Here we search for a density of states near the Fermi level of 0.57 states/eV per atom, within 0.03 states/eV per atom, among 10 crystals that contain zirconium. Candidates are calculated one at a time with PBEsol+SOC in FLEUR. Before these calculations, all structures were relaxed with PBEsol. Each candidate comes with a known mean atomic mass, shown in this table.

```json
[
  {"candidate": "Zr2CuPt", "structure": "P4/mmm", "mean atomic mass (u)": 110.3},
  {"candidate": "Zr2NiPt", "structure": "P4/mmm", "mean atomic mass (u)": 109.1},
  {"candidate": "ZrTaAl2", "structure": "P4/mmm", "mean atomic mass (u)": 81.5},
  {"candidate": "ZrB2", "structure": "P6/mmm", "mean atomic mass (u)": 37.6},
  {"candidate": "Zr2AgPt", "structure": "P4/mmm", "mean atomic mass (u)": 121.3},
  {"candidate": "ZrRu", "structure": "CsCl type", "mean atomic mass (u)": 96.1},
  {"candidate": "Zr2Ag", "structure": "I4/mmm", "mean atomic mass (u)": 96.8},
  {"candidate": "ZrC", "structure": "rock salt", "mean atomic mass (u)": 51.6},
  {"candidate": "ZrN", "structure": "rock salt", "mean atomic mass (u)": 52.6},
  {"candidate": "Zr2CN", "structure": "P4/mmm", "mean atomic mass (u)": 52.1}
]
```

We pick candidates with one trend in mind. In earlier results for crystals that contain zirconium, a higher mean atomic mass mostly came with a higher density of states near the Fermi level.

We start with Zr2NiPt. Its density of states near the Fermi level is 1.11 states/eV per atom. The value is too high, so we choose ZrN, which has a lower mean atomic mass of 52.6 u. The calculation gives 0.33 states/eV per atom. The result is below the target. We therefore pick a crystal with a higher mean atomic mass, ZrTaAl2 (81.5 u), and get 0.55 states/eV per atom. The result is within the tolerance, and this crystal is the one the search was after.